This search covers 11 crystals that contain lead. It seeks a volume per atom of 26.240 Å³ (tolerance 0.600 Å³) and calculates it with PET-OMAD-S in UPET 0.3.1 for one candidate at a time. Already available for all candidates is the mean atomic mass:

```
candidate   structure  mean atomic mass (u)
Pb2SeS         P4/nmm                   131
Pb4Te2SeS          Cm                   149
SrYPb6          Fm-3m                   177
BePbP2            R3m                    70
V6GePb          P-6m2                    73
CdSnPbSe3        I4mm                   113
Pb3SeS2         P-3m1                   127
KPb3             R-3m                   165
Ca3Pb      Cu3Au type                    82
SrPb3            R-3m                   177
BaMo2PbO8         I-4                    55
```

Earlier results for crystals that contain lead show that those with a higher mean atomic mass mostly have a larger volume per atom. This guides the choice here.

The first candidate is Pb4Te2SeS. Its volume per atom comes out at 29.629 Å³. Too high, so next is Pb3SeS2, with its lower mean atomic mass (127 u). It comes out at 26.605 Å³. With this result the search is complete: this crystal meets 26.240 Å³.